The aim is to find the pressure at which the density of NaLiTa2Ge2O10 (C2) reaches 6.11 g/cm³, within 0.03 g/cm³. Calculations with PET-OMAD-S in UPET answer this. Runs were possible only at the settings 0, 2, 4 and 8 GPa.

The first run, at 0 GPa, gives 5.81 g/cm³.

The value obtained so far is too low. Since pressure raises the density, the search moves to 4 GPa. This run gives 6.10 g/cm³. The tolerance is met, and the search stops after two runs.